This search aimed to find the share of Ge replaced by Si that brings the volume per atom of PdPtGe2 (Pmc2_1) to 14.8 Å³, within 0.1 Å³. All runs used PBEsol in GPAW 26.7.0. The possible settings were 0, 25, 50, 75 and 100 %, and runs were restricted to these.

Starting at 25 %, we obtained 15.7 Å³. Because the value was too high and one run gave no direction, we made a second run at 0 %. It came out at 16.0 Å³. Drawing a straight line through the last two results put the target near 100 %. The closest setting we could use was 100 %. It gave 14.8 Å³. The value was within the tolerance, so we stopped after three runs.